Aim: among 14 films that contain sodium, find one with an ionisation energy of 3.896 eV, within 0.100 eV. Candidates are calculated one by one with r2SCAN in VASP. Values of band gap for the candidates come from earlier calculations and are given below.

```
candidate       crystal structure    film  band gap (eV)
Na2PtH6(110)                Fm-3m  10.2 Å            4.1
NaH(001)                rock salt  12.0 Å            3.8
NaSbO2(110)                  C2/c   9.2 Å            2.2
NaBiS2(11-20)                R-3m   4.1 Å            2.6
NaI(001)                rock salt  12.8 Å            4.6
NaBiO3(11-20)                 R-3   5.6 Å            1.4
NaIO4(001)                 I4_1/a   5.7 Å            3.1
NaF(001)                rock salt  11.4 Å            6.7
NaCuSe(100)                P4/nmm   8.1 Å            0.7
NaSnP(11-20)               P6_3mc   9.8 Å            0.3
NaS(11-20)               P6_3/mmc   4.5 Å            2.2
NaBrO3(001)                 P2_13  13.3 Å            5.0
NaInSe2(11-20)               R-3m   9.9 Å            1.5
NaYbS2(11-20)                R-3m   5.8 Å            2.2
```

Earlier results for films that contain sodium show that those with a larger band gap mostly have a higher ionisation energy. This guides the choice here, though the rule is drawn from films that contain sodium only.

Starting with NaBiO3(11-20), the result is 6.901 eV. Too high. The next candidate should have a smaller band gap, so NaSnP(11-20) (0.3 eV) is tried. It gives 3.872 eV. Having found the crystal that meets the target, the search stops after two runs.